# Thickness of a film with (110) faces needed for a target mean nearest-neighbour distance of Na2S (antifluorite)

Aim: find the thickness of a film with (110) faces at which the mean nearest-neighbour distance of Na2S (antifluorite) reaches 2.768 Å, within 0.001 Å. Calculations with MACE-MPA-0+D3(BJ) in MACE 0.3.16 answer this. Only the settings 7, 9.3, 11.6 and 13.9 Å can be computed.

At 9.3 Å, the first run gives 2.758 Å. This is too low. The direction is not yet known, so a second run is made at 11.6 Å. It gives 2.768 Å. This is close enough. The search stops.